Finding the right biaxial strain in the (0001) plane for a target strain normal to the plane of ZnSnPb2O5 (P3m1)

For ZnSnPb2O5 (P3m1), which biaxial strain in the (0001) plane brings the strain normal to the plane to 1.82 %, give or take 0.20 %? We find out by running rev-vdW-DF2 in VASP 6.6.1. Only the settings -1.6, -0.8, +0.8 and +1.6 % can actually be computed here.

The first run, at +1.6 %, gives -1.96 %. So far the result is too low. We know that a crystal that is stretched in a plane usually gets thinner across it. That points us to +0.8 %, and this run gives -0.93 %.

From a linear estimate, the target should lie near -1.34 %. The closest setting available is -1.6 %, giving 1.79 %. That is within the tolerance, so the search ends here after three runs.